### Exercise: choosing from films with (110) faces that contain molybdenum by surface energy

Using PBE in VASP 6.6.1, we calculated the surface energy of one candidate at a time, looking among 12 films with (110) faces that contain molybdenum for a value of 3.102 J/m² within 0.070 J/m².

From earlier calculations, the mean nearest-neighbour distance was available for all candidates, as shown here.

| candidate | crystal structure | film | mean nearest-neighbour distance (Å) |
|---|---|---|---|
| MoN(110) | I4/mmm | 4.0 Å | 1.971 |
| CoMoSi(110) | half-Heusler | 3.9 Å | 2.269 |
| MoAs(110) | Pnma | 8.9 Å | 2.485 |
| TiMoSi4(110) | F222 | 6.1 Å | 2.447 |
| WMo(110) | P4/mmm | 4.5 Å | 2.578 |
| TaWMo(110) | Fmm2 | 3.9 Å | 2.519 |
| NiMoSi(110) | half-Heusler | 9.9 Å | 2.378 |
| W4Mo(110) | C2/m | 4.2 Å | 2.502 |
| CoNiMo2(110) | Pmmm | 8.6 Å | 2.543 |
| W2Mo5(110) | C2/m | 13.0 Å | 2.651 |
| IrMo(110) | Pmma | 4.7 Å | 2.534 |
| Ba2CaMoO6(110) | Fm-3m | 6.0 Å | 2.108 |

The choice was guided by earlier results for films with (110) faces that contain molybdenum: among them, a larger mean nearest-neighbour distance mostly came with a higher surface energy. For the first candidate, NiMoSi(110), the calculation gave 1.737 J/m². The value lay below the target, so the search moved to a larger mean nearest-neighbour distance. For W2Mo5(110), with 2.651 Å, the calculation gave 3.081 J/m². The value was close enough to 3.102 J/m², and the search stopped with this crystal.